Calculations with PET-OMat-S in UPET determine which biaxial strain in the (11-20) plane brings the volume per atom of Y2ScInN4 (R3m) to 13.48 Å³, within 0.01 Å³. The available settings are restricted to -0.5, 0, +0.5 and +1 %.

The first run, at +1 %, gives 13.67 Å³. With the result too high, the search turns to the side indicated by physics: stretching a crystal usually gives it more volume. Accordingly, 0 % is run next and returns 13.48 Å³. The value is within the tolerance. The search ends.